Which of 12 crystals of space group Cmmm has a volume per atom of 8.99 Å³, within 0.30 Å³? This is answered by calculating the volume per atom of one candidate at a time, with LDA in Quantum ESPRESSO 7.5.

The following table shows the mean atomic mass of all candidates, known in advance.

| candidate | mean atomic mass (u) |
|---|---|
| SrLaCu4Si4 | 59.3 |
| VWO4 | 49.8 |
| ZrSiO4 | 30.6 |
| CaBrCl | 51.8 |
| ZrHfO4 | 55.6 |
| IrWO4 | 73.3 |
| BaZr2PbO6 | 62.3 |
| HfSiO4 | 45.1 |
| Al2Co | 37.6 |
| TiSiO4 | 23.3 |
| NbWO4 | 56.8 |
| ScAlGa2N4 | 33.4 |

Earlier results for crystals of space group Cmmm show that those with a higher mean atomic mass mostly have a larger volume per atom. This guides the choice of candidates.

The first candidate is ZrSiO4, and its volume per atom comes out as 10.06 Å³. To bring the result down, the search picks a crystal with a lower mean atomic mass: TiSiO4 (23.3 u). It gives 8.89 Å³. With this result the search is complete. It took two runs in total.